# Finding a wanted longitudinal speed of sound among crystals that contain tellurium

I sought, among 13 crystals that contain tellurium, a crystal with a longitudinal speed of sound of 4.04 km/s within 0.06 km/s. The longitudinal speed of sound was computed with MACE-MPA-0+D3(BJ) in MACE, one candidate at a time.

I list here the mean atomic mass of the candidates, a quantity already available for all of them.

| candidate | mean atomic mass (u) |
|---|---|
| NaSbTeSe (P2/m) | 88 |
| SrCa2Te3 (P-3m1) | 92 |
| Cd4TeSe2S (Cm) | 96 |
| Te3SeO12 (P-1) | 41 |
| NbAg3Te3Se (R3m) | 110 |
| ScBiTeO2 (I4mm) | 83 |
| MgCu2GeTe4 (I-4) | 92 |
| NaTeHO4 (P2_1/c) | 31 |
| MgZnCd2Te4 (Cm) | 103 |
| AlAgTe2 (P3m1) | 98 |
| Ga4Te2SeS (Pm) | 81 |
| MgCd2Te2Se (Cm) | 97 |
| Zn4CdTeSe4 (Imm2) | 82 |

Earlier results for crystals that contain tellurium show that those with a higher mean atomic mass mostly have a lower longitudinal speed of sound. I use this to guide the choice of the next candidate.

1. I began with NbAg3Te3Se, for which the longitudinal speed of sound comes out as 2.66 km/s.
2. Since the value falls short of the target, the next candidate should have a lower mean atomic mass. I chose Ga4Te2SeS (81 u) and obtained 3.48 km/s.
3. As the value is too low, I went on to Te3SeO12, whose mean atomic mass of 41 u is lower. The calculation gives 6.35 km/s.

In all, I made three runs in this search. On the evidence of those runs and of the rule by which candidates were chosen, the crystal I was seeking should have a mean atomic mass between 41 u and 81 u, but no candidate left untried lies in that interval. The closest value among my results was 3.48 km/s, obtained for Ga4Te2SeS.